# Finding the biaxial strain in the (11-20) plane that gives NaRhO2 (R-3m) a chosen density

Calculations with PET-OMat-S in UPET are used to find the biaxial strain in the (11-20) plane at which the density of NaRhO2 (R-3m) comes to 5.814 g/cm³, within 0.010 g/cm³. Calculations can be run only at the settings 0, +1, +2 and +3 %, so the answer has to be taken from among these values.

At 0 %, the first run yields 5.890 g/cm³. Here the value is too high, and stretching a crystal usually lowers its density. This points to +2 % as the next setting, which yields 5.725 g/cm³. A straight line through the last two runs reaches the target at about +0.9 %. The nearest available setting is +1 %, which gives 5.808 g/cm³. Since this falls within the tolerance, the search is complete after three runs.